### Search over pressure for a target lattice parameter c of Fe2CoNi3Pt2 (Pmmm)

The aim was to find the pressure at which the lattice parameter c of Fe2CoNi3Pt2 (Pmmm) reached 7.170 Å, within 0.007 Å. This was answered with PBEsol calculations in VASP 6.6.1. The set of settings was fixed in advance at 0, 4, 8 and 16 GPa, so runs could be made at these values only.

The run at 4 GPa came first and gave 7.192 Å. The value so far was too high. Since pressure usually shortens the lattice parameters, the next run used 16 GPa, which gave 7.089 Å. A straight line through the last two runs reached the target at about 6.6 GPa. The nearest setting available, 8 GPa, gave 7.156 Å. Results for 4 GPa and 8 GPa, neighbouring settings, fell on either side of 7.170 Å, both outside the tolerance, so no setting was found. The result for 8 GPa, 7.156 Å, was the closest. On a straight line between the two results the target would be reached at about 6.4 GPa.

All runs described above are listed below in the order in which they were made.

| pressure (GPa) | c (Å) |
|---|---|
| 4 | 7.192 |
| 16 | 7.089 |
| 8 | 7.156 |